At what biaxial strain in the (100) plane does the volume per atom of Ba2ScVN4 (P4mm) reach 16.621 Å³, within 0.030 Å³? Calculations with PBE in VASP were used to find out. Calculations are available only at the following settings: -3.6, -2.4, -1.2 and 0 %.

A first calculation at -1.2 % yields 16.440 Å³. The value so far is too low. Since stretching a crystal usually gives it more volume, the next setting to try is 0 %, which gives 16.626 Å³. That is close enough to the target of 16.621 Å³, and the search ends. To hit 16.621 Å³ exactly, interpolation between the runs suggests a setting of about -0.03 %.